# Searching crystals of space group P-3m1 that contain selenium for a target Fermi velocity

This search asks which of 8 crystals of space group P-3m1 that contain selenium reaches a Fermi velocity of 2.8 ×10⁵ m/s, within 0.1 ×10⁵ m/s. The Fermi velocity is computed for a single candidate at each step, with PBE in CP2K.

We already have the mean atomic mass for all candidates, as listed below.

| candidate | mean atomic mass (u) |
|---|---|
| ZnPtSe2 | 105 |
| CrAuSe2 | 102 |
| TiCrSe2 | 64 |
| MnFeSe2 | 67 |
| NiPtSe2 | 103 |
| CrPtSe2 | 101 |
| FePtSe2 | 102 |
| PdPtSe2 | 115 |

We let earlier results for crystals of space group P-3m1 that contain selenium guide the choice. In those, the ones with a higher mean atomic mass mostly have a higher Fermi velocity.

The first candidate is PdPtSe2, with a Fermi velocity of 4.3 ×10⁵ m/s. Too high. We move to MnFeSe2, whose mean atomic mass is lower at 67 u, and get 2.8 ×10⁵ m/s. That matches the target of 2.8 ×10⁵ m/s, so this is the crystal we were looking for, found after two runs.